The question is at which pressure the lattice parameter c of HfO2 (P4_2/nmc) reaches 4.9867 Å, within 0.0090 Å. I answer it with r2SCAN calculations in VASP. I can run the calculations at 0, 5, 10, 15 and 20 GPa and at no other settings.

At 0 GPa, the first run comes out at 5.1710 Å.

At this point the result is too high, and pressure usually shortens the lattice parameters. That points to 5 GPa, and the run there gives 5.1151 Å.

A straight line through the last two runs reaches the target at about 16.5 GPa. The nearest setting available is 15 GPa, and it gives 5.0183 Å.

From the last two runs, a linear estimate gives about 18.3 GPa. The nearest available setting is 20 GPa, and there I get 4.9818 Å.

It falls within the tolerance, which ends the search after four runs.